For WMo (P2/m), runs with EAM in LAMMPS 22 Jul 2025 search for the biaxial strain in the (001) plane that brings the mean nearest-neighbour distance to 2.7040 Å, within 0.0020 Å. Sampling is restricted to 0, +1, +2 and +3 %, with nothing in between.

The search begins at 0 %, with a result of 2.7329 Å.

Starting from an extreme setting gave a value that was too high. That leaves settings on one side only, and +2 % comes next, with a result of 2.7029 Å. This falls within the tolerance, so the search for 2.7040 Å ends with two runs.